Which of 10 crystals that contain silver has a density of 5.602 g/cm³, within 0.200 g/cm³? We calculate the density one candidate at a time with r2SCAN in VASP. For every candidate, the mean atomic mass is known in advance. The table lists it.

\begin{tabular}{lrr}
\hline
candidate & structure & mean atomic mass (u) \\
\hline
Na2Co4CuAgO8 & P-1 & 36.3 \\
HfAg2PbO4 & P-6m2 & 83.2 \\
Li3AgF4 & Pm-3m & 25.6 \\
Ag2SeO4 & Fddd & 51.2 \\
Mg4GaInAg2S8 & Amm2 & 47.1 \\
Sc2CuAgS4 & I-4 & 48.7 \\
ErNi4Ag & F-43m & 85.0 \\
In2Ag2TeSe3 & C2 & 101.2 \\
AgAuF4 & I4/mcm & 63.5 \\
Ag3SCl2 & Immm & 71.1 \\
\hline
\end{tabular}

The choice follows a trend from earlier results for crystals that contain silver: where the mean atomic mass is higher, the density is mostly higher. First we calculate Sc2CuAgS4 and obtain 3.605 g/cm³. The last value lies below the target, so the next candidate needs a higher mean atomic mass. We choose Ag3SCl2 (71.1 u), which gives 5.845 g/cm³. A linear estimate from the last two results suggests a mean atomic mass of roughly 68.7 u. The closest remaining candidate is AgAuF4, with 63.5 u, whose calculation yielded 7.221 g/cm³. For AgAuF4, the value moves the wrong way despite its mean atomic mass. So mean atomic mass is not the only factor, and the search continues. We are above the target and move to a lower mean atomic mass: Ag2SeO4, at 51.2 u, yields 5.770 g/cm³. This is the crystal in question, and the search ends after four runs.